Which of these 12 crystals of space group Imm2 has a maximum zone-centre phonon frequency without LO shift of 495.47 cm⁻¹, within 20.00 cm⁻¹? I calculated the maximum zone-centre phonon frequency without LO shift one candidate at a time with PET-OMat-S in UPET 0.3.1.

We already have the mean nearest-neighbour distance for all candidates from earlier calculations:

```
candidate   mean nearest-neighbour distance (Å)
Al5As4P                                  2.4438
Ta2W2CN3                                 2.2056
NbVN2                                    2.1405
V4Ge5Sn                                  2.5333
NbVP2                                    2.4454
SnPb2TeS2                                2.9673
SbAsTe2Se                                2.8672
Zn5TeSeS3                                2.4287
TiTaCo2Ru2                               2.5690
HfMoN2                                   2.2155
Hg5TeSe3S                                2.7070
In3As2P                                  2.6170
```

Among crystals of space group Imm2, a larger mean nearest-neighbour distance has mostly gone with a lower maximum zone-centre phonon frequency without LO shift in earlier results, so the search uses that as a guide.

First candidate: In3As2P. Its maximum zone-centre phonon frequency without LO shift comes out at 291.63 cm⁻¹. Too low. Going to a smaller mean nearest-neighbour distance, I picked HfMoN2 (2.2155 Å), which gives 574.69 cm⁻¹. Too high. Going to a larger mean nearest-neighbour distance, I picked Zn5TeSeS3 (2.4287 Å), which gives 300.59 cm⁻¹. Nothing found after three runs. The goal was 495.47 cm⁻¹, and the results point to a mean nearest-neighbour distance somewhere between 2.2155 Å and 2.4287 Å. No candidate left to try sits in that range. The nearest value came from HfMoN2, with 574.69 cm⁻¹.